The aim is the pressure at which Si2Ge2SnC (P3m1) has a density of 5.78 g/cm³, to within 0.03 g/cm³. Calculations use LDA in CP2K. The available settings are 0, 2, 4 and 8 GPa. No other setting can be run.

First, 0 GPa: the run gives 5.27 g/cm³.

It is known that pressure raises the density. Because the current value is too low, the next run used 2 GPa and obtained 5.40 g/cm³.

The last two runs, joined by a straight line, point to about 7.8 GPa. At 8 GPa, the nearest available setting, the result is 5.79 g/cm³.

That result is within the tolerance, and the search stops after three runs.